Sought here is the strain along [0001] under uniaxial stress that gives Al2Ga3As4P (R3m) a volume per atom of 22.84 Å³ within 0.02 Å³. The values come from GFN1-xTB in tblite. Sampling is restricted to -2, -1, 0, +1 and +2 %, with nothing in between.

With 0 % as the starting point, the value is 22.73 Å³. The value so far is too low. Since stretching a crystal usually gives it more volume, the next run moves to +2 %, which gives 22.98 Å³. By a linear estimate, the target lies at about +0.9 %. Running at the nearest setting, +1 %, yields 22.85 Å³. The target of 22.84 Å³ is met within the tolerance, and the search is complete after three runs.